## Screening crystals of two elements for a target maximum zone-centre phonon frequency without LO shift

We search 11 crystals of two elements for a maximum zone-centre phonon frequency without LO shift of 145.6 cm⁻¹, allowing 30.0 cm⁻¹. The candidates are calculated one after another with r2SCAN, using the unnamed code.

From earlier calculations we know the volume per atom of each candidate. These values are collected below.

```
candidate           volume per atom (Å³)
LuAu (CsCl type)                    21.5
PtBi (NiAs type)                    23.0
CeO2 (I4_1/amd)                     18.0
Ge3C (P2/m)                         17.6
BAs (zinc blende)                   13.7
PtRu2 (Immm)                        14.1
MgTe (P4_2/mnm)                     35.2
RhRu (R-3m)                         13.6
WN2 (P-6m2)                          9.5
SiGe (zinc blende)                  21.3
YbSe (rock salt)                    24.7
```

The choice is guided by earlier results for crystals of two elements, in which a larger volume per atom mostly comes with a lower maximum zone-centre phonon frequency without LO shift.

1. For the first candidate, BAs, the calculation gives 696.9 cm⁻¹.
2. Since the value is too high, we choose YbSe, whose volume per atom is larger, at 24.7 Å³. Its result is 148.2 cm⁻¹.

This crystal meets the target of 145.6 cm⁻¹ within the tolerance, so it is the one we wanted.